Using PBEsol in VASP, I searched for the strain along [001] under uniaxial stress at which Ga3In3As5P (Pmm2) has a volume per atom of 24.98 Å³, within 0.01 Å³. Keep in mind that calculations could only be done for -0.75, 0, +0.75 and +1.5 %.

First try: 0 %, which gives 24.92 Å³. So far the result is too low, and stretching a crystal usually gives it more volume. That points to +1.5 %, and running it gave 25.04 Å³.

Linearly, the last two runs point to about +0.75 %. I used +0.75 %, the nearest setting, and got 24.98 Å³. That matches 24.98 Å³ within tolerance, so the search is done.